Using SevenNet-0 in SevenNet 0.13.0, we search for the share of Sr replaced by Ca at which the density of Sr6GeSnO2 (P4/mmm) lies within 0.05 g/cm³ of 3.49 g/cm³. Only the settings 0, 16.7, 66.7, 83.3 and 100 % are open to calculation, so the search proceeds over this list alone.

Our first run is made at 66.7 %, and it gives 3.91 g/cm³.

The value is above the target. Since one run alone does not show the direction, we try 100 % next and obtain 3.51 g/cm³. Since this is close enough to the target of 3.49 g/cm³, no further runs are needed.